**Picking a crystal by density of states near the Fermi level from crystals of four elements**

I go through 8 crystals of four elements one by one, calculating the density of states near the Fermi level with r2SCAN+SOC in the unnamed code, until one is within 0.1 states/eV per atom of 0.8 states/eV per atom. The geometries come from an earlier relaxation with PBE+D3(BJ).

The mean atomic mass of each candidate, known before the search:

| candidate | mean atomic mass (u) |
|---|---|
| YPTe2Se2 (P-6m2) | 89 |
| YNbTe2Se2 (P-6m2) | 99 |
| YTaTe2Se2 (P-6m2) | 114 |
| ReMoSeS3 (P3m1) | 76 |
| YAsTe2Se2 (P-6m2) | 96 |
| TiPtTe2Se2 (P3m1) | 109 |
| TaSnSe2S2 (Pm) | 87 |
| TiSnSe3S (Pm) | 73 |

For crystals of four elements, earlier results suggest that the density of states near the Fermi level is mostly higher where the mean atomic mass is higher. I pick candidates on that basis. I begin with TaSnSe2S2 and get 0.4 states/eV per atom. Since the value is too low, I pick TiPtTe2Se2, whose mean atomic mass is higher at 109 u. Result: 0.3 states/eV per atom. For TiPtTe2Se2 the value went the wrong way despite its mean atomic mass, so the rule of thumb does not hold every time. The search continues. Since the value is too low, I pick YTaTe2Se2, whose mean atomic mass is higher at 114 u. Result: 0.8 states/eV per atom. That is the one. I stop here.